This entry seeks the strain along [001] under uniaxial stress at which Sr2ZrSnO6 (I4/m) has a minimum direct gap of 5.02 eV. A deviation of 0.01 eV is accepted. The runs use LAK in VASP. These calculations start from structures relaxed with PBEsol. Each run must use one of the settings -1.6, -0.8, 0, +0.8 and +1.6 %.

Starting at 0 % gives a value of 5.07 eV. The target is lower. With one run only, the way to go is unclear. The next run is at -1.6 %. It gives 5.16 eV.

A linear estimate from the last two runs puts the target near +0.89 %. The run is made at +0.8 %, the closest setting. The result is 5.02 eV. The tolerance is met. The search is complete after three runs.